Finding the pressure at which CuSiSb2 (P4/mmm) reaches a target lattice parameter a

The aim here is to find the pressure at which the lattice parameter a of CuSiSb2 (P4/mmm) equals 3.2037 Å to within 0.0030 Å. The calculations use PBEsol as implemented in GPAW. Calculations are available only at 0, 2, 4 and 6 GPa.

The first run, at 0 GPa, gives 3.2666 Å. So far the value is too high. It is known that pressure usually shortens the lattice parameters. The next run accordingly used 2 GPa and obtained 3.2426 Å. From a linear estimate through the last two points, the target lies at about 5.2 GPa. The next run therefore uses 6 GPa and gives 3.2037 Å. This satisfies the tolerance around the target 3.2037 Å, and the search concludes after three runs.

The following table summarises every run discussed above, listed in the order of execution.

```
pressure (GPa)   a (Å)
0               3.2666
2               3.2426
6               3.2037
```